# Picking one crystal from crystals of space group R32 by its bulk modulus

This search goes through 12 crystals of space group R32, one at a time, until one shows a bulk modulus of 151.4 GPa within 7.0 GPa. Method: rigid-ion Morse in LAMMPS.

Earlier calculations give the volume per atom of every candidate:

<table>
<tr><th>candidate</th><th>volume per atom (Å³)</th></tr>
<tr><td>AlFeO3</td><td>8.88</td></tr>
<tr><td>MgSiO3</td><td>9.10</td></tr>
<tr><td>ScAlO3</td><td>10.10</td></tr>
<tr><td>MnSnO3</td><td>12.00</td></tr>
<tr><td>Ca6Ti2CoNiO12</td><td>12.15</td></tr>
<tr><td>CrFeO3</td><td>9.67</td></tr>
<tr><td>SiO2</td><td>16.18</td></tr>
<tr><td>GeO2</td><td>20.27</td></tr>
<tr><td>ZnSnO3</td><td>11.14</td></tr>
<tr><td>ScFeO3</td><td>10.74</td></tr>
<tr><td>CoSnO3</td><td>11.38</td></tr>
<tr><td>Ca6Ti2ZnCoO12</td><td>12.14</td></tr>
</table>

In crystals of space group R32, volume per atom is a useful guide, since earlier results mostly pair a larger volume per atom with a lower bulk modulus.

First candidate: SiO2, with a bulk modulus of 64.8 GPa.

That is below the target, so the next candidate should have a smaller volume per atom: Ca6Ti2ZnCoO12, whose volume per atom is 12.14 Å³. It gives 114.7 GPa.

A straight line through the last two results puts the target at a volume per atom of about 9.17 Å³. Of those left, MgSiO3 comes nearest (9.10 Å³) and gives 214.6 GPa.

Linear estimate from the last two results: a volume per atom of about 11.02 Å³. Next is ZnSnO3 (11.14 Å³), the closest left, with 159.9 GPa.

Following a straight line through the last two results, a volume per atom of about 11.46 Å³ should fit. CoSnO3, with 11.38 Å³, is the nearest remaining and gives 153.2 GPa.

The search ends here, with this crystal as the answer.